Sought is the crystal among 12 crystals of space group C2 with a minimum direct gap of 4.9 eV, within 0.2 eV. The minimum direct gap is calculated one candidate at a time with LDA in VASP.

The table below lists the volume per atom of every candidate, as obtained in earlier calculations.

\begin{tabular}{lr}
\hline
candidate & volume per atom (Å³) \\
\hline
Al2Cu2Se3S & 19.96 \\
ScSbTe3 & 28.41 \\
CO2 & 8.99 \\
SnO2 & 26.49 \\
Si5SnC6 & 11.01 \\
Li2In2Se3S & 23.97 \\
B3AsO6 & 10.27 \\
In4SeS5 & 22.02 \\
SiGeO4 & 14.95 \\
SiO2 & 17.00 \\
In2Au2Se3S & 24.22 \\
GeO2 & 19.52 \\
\hline
\end{tabular}

The choice is guided by a trend seen in earlier results for crystals of space group C2: as the volume per atom rises, the minimum direct gap mostly falls. For ScSbTe3, the first candidate, the minimum direct gap comes out as 0.3 eV. Too low. A smaller volume per atom is chosen next, that of SiGeO4 (14.95 Å³), which yields 4.4 eV. A linear estimate from the last two results places the target near a volume per atom of 13.31 Å³. The closest remaining candidate, Si5SnC6 at 11.01 Å³, yields 1.5 eV. Si5SnC6 does not follow the rule of thumb, as its result moved away from the target. The volume per atom thus does not account for everything, and the search is continued. Since the value is too low, CO2 is calculated next for its smaller volume per atom of 8.99 Å³. The result is 7.6 eV. A straight line through the last two results puts the target at a volume per atom of about 9.88 Å³. B3AsO6 comes nearest among those left (10.27 Å³) and gives 5.0 eV. The search among the crystals ends here, since this one fulfils the condition.